Among 10 crystals that contain zirconium, one with a band gap of 3.41 eV is wanted, to within 0.10 eV. The band gap is obtained for each candidate in turn with PBEsol, using Quantum ESPRESSO 7.5.

For each candidate, the formation energy is already known from previous calculations and is tabulated below.

| candidate | structure | formation energy (eV/atom) |
|---|---|---|
| Zr3NbC4 | Pm-3m | −0.8621 |
| ZrPd | CsCl type | −0.5975 |
| NaLaZr2O6 | Imm2 | −3.2591 |
| KLaZrSnO6 | I-4 | −2.7204 |
| ZrWC | Ima2 | 0.0203 |
| Ba3ZrHf2O9 | P4/mmm | −3.4273 |
| Zr2Hf3O10 | I4/mmm | −3.5627 |
| SrZrO3 | P4/mbm | −3.3835 |
| Zr3Sn3N8 | Imm2 | −0.7331 |
| Zr2SeC | R-3m | −1.2451 |

Among crystals that contain zirconium, a higher formation energy has mostly gone with a smaller band gap in earlier results, and the choice of candidates is guided by this.

The first candidate is Zr2SeC, with a band gap of 0.00 eV. This is too low, so the next candidate has a lower formation energy: Zr2Hf3O10, with −3.5627 eV/atom. It gives 3.47 eV. Being within the tolerance, this crystal satisfies the search, and no further candidates are examined.